### A target transverse speed of sound among crystals that contain aluminium

We look for a transverse speed of sound of 3.69 km/s, within 0.07 km/s, among 12 crystals that contain aluminium. The candidates are calculated one after the other with PBE, run in Quantum ESPRESSO. Before we begin, it helps to see what is known. Earlier calculations give the following volumes per atom for the candidates.

```
candidate    structure  volume per atom (Å³)
AlGaInP3          Imm2                22.637
AlGaIn2O6        P-6m2                11.583
Ba2TaAlO6       P4/mmm                13.233
AlGa2N3           P3m1                11.411
Sc4AlN5         I4/mmm                10.982
Al4SbAsP2          R3m                23.633
Al5As3P2           R3m                22.440
AlGaCu2O4         C2/m                10.816
AlSb       zinc blende                30.103
AlB2AsP2          P3m1                15.348
AlInP2           P-4m2                23.471
AlGaInP3            Cm                22.505
```

We can make use of earlier results for crystals that contain aluminium. In those, the volume per atom and the transverse speed of sound mostly move in opposite directions, so a larger volume per atom points to a lower transverse speed of sound.

The search opens with AlInP2, whose transverse speed of sound turns out to be 3.25 km/s.

That is too low, so next we pick a crystal with a smaller volume per atom: Al5As3P2, at 22.440 Å³. It gives 3.70 km/s.

That value is near enough to the target, and we stop here with this crystal.